This entry determines, by HSE06 calculations in the unnamed code, the share of Ta replaced by Cr at which Ta2O5 (Pmmn) attains a lattice parameter c of 3.871 Å within 0.002 Å. For this question I am restricted to runs at 0, 6.25, 12.5 and 25 %.

Beginning with 6.25 %, I get 3.877 Å.
The value is above the target. A single run does not tell me the direction, so I try 12.5 % next and get 3.888 Å.
Drawing a straight line through the two latest results, I expect the target at roughly 2.8 %. The nearest setting I can use is 0 %. It gives 3.871 Å.
With 3.871 Å at 0 %, the target of 3.871 Å is met. The search took three runs.

For reference, here are all the runs described so far, in the order they were made.

\begin{tabular}{lr}
\hline
share replaced (\%) & c (Å) \\
\hline
6.25 & 3.877 \\
12.5 & 3.888 \\
0 & 3.871 \\
\hline
\end{tabular}